## Searching crystals of space group Cm for a given band gap

The search covers 12 crystals of space group Cm and seeks a band gap of 2.511 eV, within 0.090 eV. Each step is one HSE06@PBE calculation in GPAW. Structures had been relaxed with PBE before these calculations.

Already known for every candidate is its mean atomic mass:

| candidate | mean atomic mass (u) |
|---|---|
| Al2Ga2InSb5 | 91.7 |
| Cs4NbBiBr3Cl9 | 77.3 |
| Cs4Sb3P3 | 99.0 |
| SnPb2SeS2 | 112.7 |
| HfNb2GeO8 | 47.1 |
| Al2Ga3InP6 | 47.0 |
| GaInO3 | 46.5 |
| Mg2Hg3Te4S | 119.3 |
| Ge4SnTe4S | 95.2 |
| Al6PN5 | 21.9 |
| Ge2BiSbTe5 | 123.8 |
| Mg2SiSnO6 | 29.1 |

For crystals of space group Cm, a higher mean atomic mass has mostly gone with a smaller band gap in earlier results, and the choice follows this.

1. For Al2Ga2InSb5, the first candidate, the band gap is 0.772 eV.
2. The result is below the target. A lower mean atomic mass is needed, so GaInO3 (46.5 u) comes next and gives 2.521 eV.

That is the crystal we were looking for, found after two runs.